For Si3GeO8 (P2/m), the goal is a mean nearest-neighbour distance of 1.9757 Å, with a tolerance of 0.0080 Å. The setting to vary is the share of Si replaced by Sn, and each run is a rigid-ion Morse calculation in LAMMPS. The available runs cover 0, 33.3, 66.7 and 100 % and nothing in between.

The search opens at 33.3 %, where the result is 1.8265 Å. The value is below the target. One point gives no direction, so we try 100 % next and get 1.9798 Å. This result falls inside the tolerance, and the search stops here. To hit 1.9757 Å exactly, interpolation between the runs suggests a setting of about 98.2 %.